I wanted to find the pressure at which LaAlO3 (Imma) has a mean nearest-neighbour distance of 1.9883 Å (tolerance 0.0010 Å), so I ran VASP with PBEsol at several settings. Any run I do has to be at one of 0, 2, 4 and 8 GPa, as no other settings are possible.

I started at 0 GPa and got 2.0099 Å. The last result was too high, and since pressure usually brings the atoms closer together, 4 GPa was the sensible next setting. That run gave 1.9987 Å. A straight line through the last two runs reaches the target at about 7.7 GPa. The nearest setting I could use was 8 GPa, and it gave 1.9888 Å. That falls within the tolerance, so I did not need further runs. It took three runs in all.